I looked for the pressure at which ZrTe (Pnma) has a lattice parameter a of 7.3955 Å, allowing 0.0030 Å either way, using r2SCAN in VASP 6.6.1. Only the settings 0, 1, 2 and 3 GPa can be run, and no values in between.

At 3 GPa, the first calculation gave 7.3786 Å. It is known that pressure usually shortens the lattice parameters. As the value was too low, the next run used 1 GPa, and the result was 7.4166 Å.

A linear estimate from the last two runs places the target at about 2.1 GPa. I ran the nearest available setting, 2 GPa, and obtained 7.3971 Å. As this is within the tolerance, no further runs were needed. The search took three runs in total.

All runs referred to so far appear in the table below, in the sequence in which they were performed.

| pressure (GPa) | a (Å) |
|---|---|
| 3 | 7.3786 |
| 1 | 7.4166 |
| 2 | 7.3971 |